This search concerns LaYAl2O6 (R32) and its in-plane stress. The target is -2.178 GPa, with a tolerance of 0.400 GPa. The setting to vary is the biaxial strain in the (0001) plane, and the runs use MACE-MPA-0 in MACE 0.3.16. The available settings are limited to -1, -0.5, +0.5 and +1 %.

The first setting tried is +1 %. The calculation gives 4.338 GPa. At this point the value is too high. The relevant fact is that more stretching needs more tensile stress. This points to -0.5 % as the next setting. The run gives -2.257 GPa. The result falls inside the tolerance. The search is complete.